Goal: find, among 13 crystals that contain cadmium, a crystal whose mean nearest-neighbour distance is within 0.0300 Å of 2.4487 Å. The mean nearest-neighbour distance of each candidate is calculated separately with MACE-MPA-0+D3(BJ) in MACE. The mean atomic mass of each candidate, known beforehand, is listed here.

\begin{tabular}{lr}
\hline
candidate & mean atomic mass (u) \\
\hline
MgZnCd2O4 (P3m1) & 47.3 \\
Zn4CdTe4S (Imm2) & 91.6 \\
CaMgCd2Cl8 (P2/m) & 47.7 \\
CdSnO2 (P4/nmm) & 65.8 \\
MgCdSe2 (P-4m2) & 73.7 \\
MgZn3CdSe5 (R3m) & 72.8 \\
CdO (zinc blende) & 64.2 \\
HfZnCdGeO6 (R3) & 52.5 \\
Cd4HgSe5 (P3m1) & 104.5 \\
HgCdSe2 (P3m1) & 117.7 \\
ZnCd3Se2S2 (Cmm2) & 78.1 \\
CdHgTeSe (P3m1) & 129.9 \\
CdHg4Te4S (Imm2) & 145.7 \\
\hline
\end{tabular}

Earlier results show a trend for crystals that contain cadmium. Those whose mean atomic mass is higher mostly have a larger mean nearest-neighbour distance, and this guides the selection.

Candidate 1, MgZnCd2O4, yields 2.0510 Å. Since the value is below the target, the next candidate has a higher mean atomic mass: Zn4CdTe4S at 91.6 u, giving 2.5381 Å. Linear estimate from the last two results: a mean atomic mass of about 83.5 u. Nearest remaining candidate: ZnCd3Se2S2 (78.1 u). Result: 2.4575 Å. This is the crystal the search was looking for.